Which biaxial strain in the (0001) plane brings the mean nearest-neighbour distance of Hg2SeS (P3m1) to 2.599 Å, within 0.002 Å? PBEsol calculations in Quantum ESPRESSO are made at several settings to find out. The available settings are limited to -2.4, -1.2, 0, +1.2 and +2.4 %.

The first run, at 0 %, gives 2.576 Å. It is known that stretching a crystal usually moves its atoms apart. The value so far being too low, +1.2 % was chosen next and gave 2.588 Å.

By a straight line through the two latest values, the target lies at about +2.3 %. At +2.4 %, the nearest setting, the result is 2.600 Å. The target of 2.599 Å is met within the tolerance, and the search is complete.